# Screening crystals that contain aluminium for a target formation energy

The aim is to find, among 17 crystals that contain aluminium, a crystal whose formation energy is -0.75 eV/atom to within 0.10 eV/atom. Candidates are calculated one after another using PBEsol in VASP 6.6.1. The volume per atom of each candidate is known from earlier calculations and is listed below.

| candidate | structure | volume per atom (Å³) |
|---|---|---|
| TiAl3C3 | P6_3/mmc | 10.9 |
| AlSb2P3 | I-4m2 | 24.8 |
| Mg2Al3GaO8 | R-3m | 9.7 |
| InAlN2 | Pmmn | 10.5 |
| Al2CoCu2 | Imm2 | 12.3 |
| AlGa2BSb4 | Cm | 25.8 |
| BaHfAl2O6 | R32 | 10.8 |
| Al3BSbP3 | P3m1 | 20.0 |
| LiAl2AgTe4 | I-4 | 29.6 |
| AlInHgTe4 | I-4 | 32.9 |
| NaAlTe2 | I-42d | 33.0 |
| Al5As3P2 | I-4m2 | 21.9 |
| TiAlCoIr | Pmmm | 13.2 |
| Al3In2B3N8 | Pm | 9.6 |
| Al2GaBiAs2 | I-4m2 | 25.6 |
| Al3In3Sb4P2 | P3m1 | 28.7 |
| NbAlO4 | I-4m2 | 11.4 |

The selection is guided by a trend seen in earlier results for crystals that contain aluminium: those with a larger volume per atom tend to have a higher formation energy.

The search starts with AlInHgTe4, and the result is -0.30 eV/atom. The value lies above the target. Moving to a smaller volume per atom, the next choice is Al3In3Sb4P2 (volume per atom: 28.7 Å³), with the result -0.14 eV/atom. The result for Al3In3Sb4P2 moved away from the target, contrary to the rule of thumb, so volume per atom is not all that matters. The search continues. Since the value exceeds the target, the next candidate has a smaller volume per atom. This is AlSb2P3 (24.8 Å³), which yields 0.14 eV/atom. AlSb2P3 does not follow the expected trend: its result lies further from the target. This shows that volume per atom is not all that counts. The search continues. Since the value exceeds the target, the next candidate has a smaller volume per atom. This is Al3BSbP3 (20.0 Å³), which yields -0.08 eV/atom. The result is too high, so a crystal with a smaller volume per atom is taken next: TiAlCoIr, with a volume per atom of 13.2 Å³. It gives -0.72 eV/atom. With this result inside the tolerance, the crystal is identified and the search stops.